This search looked for the biaxial strain in the (010) plane that brought the volume per atom of MnFe2 (C2/m) to 10.074 Å³, with a tolerance of 0.010 Å³, using PBEsol in VASP. Only the settings -2.4, -1.6, -0.8 and 0 % were available for the runs.

The search began at −1.6 %, which gave 10.169 Å³.

The run left the value too high. As stretching a crystal usually gives it more volume, the setting was moved to −2.4 %, and the result was 10.075 Å³.

This was within the tolerance of the target, and the search ended after two runs.